**Finding the right pressure for a chosen volume per atom in BN (zinc blende)**

At which pressure does the volume per atom of BN (zinc blende) reach 5.65 Å³, give or take 0.01 Å³? Calculations with PBEsol in VASP 6.6.1 can answer that. Only 0, 4, 8 and 16 GPa are available as settings for the runs.

We start at 0 GPa and get 5.87 Å³. Physics gives a clear hint here, since pressure lowers the volume per atom. As the value so far is too high, the next step is 8 GPa, which yields 5.75 Å³. On a straight line through the last two points, the target sits at about 14.7 GPa. The closest setting available is 16 GPa, with a result of 5.65 Å³. That is within the tolerance, so the search ends here after three runs.